We look for the shear strain between [1-100] and [11-20] that brings the mean nearest-neighbour distance of ThZn2 (P6/mmm) to 2.7536 Å (tolerance 0.0020 Å), using r2SCAN in the unnamed code. Runs are possible only at 0, +1.2, +2.4 and +3.6 %.

The first try uses 0 % and yields 2.7976 Å.

The first run uses the setting at one end of the range and gives a value that is too high. Only settings on one side remain, so +1.2 % comes next. It gives 2.7828 Å.

The last two runs, joined by a straight line, point to about +3.6 %. The next run, at +3.6 %, the nearest available setting, gives 2.7537 Å.

This meets the target of 2.7536 Å within the tolerance, and the search stops.